# On locating a prescribed band gap among crystals of space group I-42m

One of 12 crystals of space group I-42m with a band gap of 2.442 eV, within a tolerance of 0.100 eV, is sought. The candidates are calculated in turn with PBEsol, using FLEUR. Prior to these calculations, the structures had been relaxed with r2SCAN. The mean atomic mass of each candidate is already known and is listed in the table below.

```
candidate	mean atomic mass (u)
Zn2AlAuTe4	108
Cu2HgGeTe4	114
LuScAl2O6	37
Zn2AlAgTe4	97
Cu2HgCl4	67
CdCu2GeTe4	103
CaZr2PbO6	53
ZnCu2GeSe4	73
Zn2AlCuTe4	91
HfAl2PbO6	54
Au3PS4	94
Al2CuAgTe4	92
```

The selection makes use of the observation, from earlier results for crystals of space group I-42m, that a higher mean atomic mass is mostly accompanied by a smaller band gap.

A value of 0.658 eV results for Zn2AlAuTe4, the first candidate.

The value is too low. The next candidate is therefore ZnCu2GeSe4, whose mean atomic mass is lower, at 73 u, and for which 0.000 eV is obtained.

The result obtained for ZnCu2GeSe4 does not follow the expected trend and moves away from the target. Hence the mean atomic mass is not all that counts, and additional candidates are calculated. A crystal with a lower mean atomic mass is needed because the last value is too low. The choice falls on LuScAl2O6 (mean atomic mass 37 u), which gives 2.990 eV.

A linear estimate from the last two results puts the target at a mean atomic mass of about 44 u. The closest remaining candidate is CaZr2PbO6 (53 u), for which 3.268 eV is obtained.

For CaZr2PbO6, the result departs from the target instead of approaching it. The mean atomic mass therefore cannot be the sole guide, and the search goes on. A crystal with a higher mean atomic mass is needed because the last value is too high. The choice falls on Cu2HgCl4 (mean atomic mass 67 u), which gives 0.000 eV.

A straight line through the last two points meets the target at a mean atomic mass of about 57 u. The candidate nearest to this among those left is HfAl2PbO6 (54 u), which gives 2.439 eV.

This crystal meets the target of 2.442 eV within the tolerance and is thus the one that was sought. The search required six runs.